## Finding the biaxial strain in the (001) plane that gives ZrSi3O8 (P-4m2) a chosen volume per atom

For ZrSi3O8 (P-4m2), which biaxial strain in the (001) plane gives a volume per atom of 19.9 Å³, within 0.1 Å³? We answer this with calculations in LAMMPS, using rigid-ion Morse. Calculations can be run only at the following settings: -3, -1.5, 0, +1.5 and +3 %.

The first run, at 0 %, gives 20.4 Å³.

As things stand the result is too high. We know that stretching a crystal usually gives it more volume, and this points towards -1.5 %. That setting gives 20.2 Å³.

From the last two runs, a linear estimate places the target near -3.8 %. The run at -3 %, the nearest available, yields 19.9 Å³.

The result falls within the tolerance, so no further runs are needed. In all, three runs were made.